We look for a minimum direct gap of 1.254 eV, within 0.050 eV, among 9 crystals that contain beryllium. Each candidate gets its own r2SCAN+D3(BJ) calculation in GPAW. The crystal structures were relaxed beforehand with PBEsol.

The mean atomic mass is known for every candidate. It is given below:

```
candidate   structure  mean atomic mass (u)
CaBe2P2         P-3m1                  24.0
BeHgS2         P6_3mc                  68.4
MgBeCdS3         P3m1                  40.3
Be3Cd3Se5S       P3m1                  65.9
BeO          wurtzite                  12.5
Zn2Be2Te3S         Cm                  70.5
CaBe2Sb2        P-3m1                  60.3
CaBe2As2        P-3m1                  41.6
BeSiP2            R3m                  24.8
```

Among crystals that contain beryllium, those with a higher mean atomic mass mostly have a smaller minimum direct gap. We use this trend to choose the next candidate.

We start with CaBe2Sb2, which gives 1.329 eV.

Above target. We move to a higher mean atomic mass and calculate Be3Cd3Se5S, at 65.9 u. This gives 1.599 eV.

Be3Cd3Se5S does not follow the rule of thumb. Its result lies further from the target. The mean atomic mass is clearly not the only factor, and the search goes on. Since the result is too high, the next choice is BeHgS2, with a higher mean atomic mass of 68.4 u. The calculation gives 1.246 eV.

Its result meets the target of 1.254 eV. This crystal is the answer.